Which of 8 crystals that contain tin has an effective electron mass of 0.155 mₑ, within 0.004 mₑ? The effective electron mass is calculated with PBE+D3 in SIESTA, one candidate at a time. Prior to the calculations, each structure was relaxed using PBEsol. The table lists the minimum direct gap of each candidate, taken from earlier calculations.

| candidate | structure | minimum direct gap (eV) |
|---|---|---|
| Sr2SnO4 | I4/mmm | 3.2 |
| ZnSnO3 | R32 | 1.4 |
| ZnHgSnS4 | I-4 | 1.5 |
| Sn3N4 | P31c | 0.4 |
| Mg2SiSnN4 | I-4 | 2.6 |
| SiGe2SnO8 | Immm | 1.8 |
| Si2GeSn3N8 | Pm | 1.3 |
| Ge3SnO8 | Immm | 1.0 |

Previous results for crystals that contain tin relate the two properties. Those with a larger minimum direct gap mostly have a larger effective electron mass, and this directs the choice.

The calculation for SiGe2SnO8, the first candidate, yields 0.258 mₑ.

This is too high, so a crystal with a smaller minimum direct gap is next: Sn3N4, with 0.4 eV. It gives 0.103 mₑ.

By a linear estimate from the last two results, the target corresponds to a minimum direct gap near 0.9 eV. Ge3SnO8, with 1.0 eV, is the closest remaining candidate and gives 0.198 mₑ.

The search yields no result. By the rule of the search and the values obtained so far, the required minimum direct gap is between 0.4 eV and 1.0 eV. The candidates not yet tried all fall outside this range. The closest value, 0.198 mₑ, belongs to Ge3SnO8.